## Screening crystals of space group P2_1/c by band gap

We want a crystal among 9 crystals of space group P2_1/c whose band gap is 3.961 eV to within 0.200 eV. Each candidate is calculated separately with PBEsol in FLEUR. The calculations start from structures that had already been relaxed with r2SCAN. The candidates and their known mean atomic masses:

| candidate | mean atomic mass (u) |
|---|---|
| Ag2Te | 114.4 |
| ScOF | 26.7 |
| HfO2 | 70.2 |
| CaMgTe4 | 95.8 |
| ZrO2 | 41.1 |
| WO2 | 71.9 |
| PdPtTe4 | 135.3 |
| NaSb | 72.4 |
| ScTaO4 | 48.3 |

The choice follows a trend from earlier results for crystals of space group P2_1/c: where the mean atomic mass is higher, the band gap is mostly smaller. PdPtTe4 is calculated first and gives 0.000 eV. Since the value falls short of the target, we pick HfO2, with a lower mean atomic mass of 70.2 u. Its result is 4.011 eV. This meets the target: HfO2 gives 4.011 eV, found after two runs.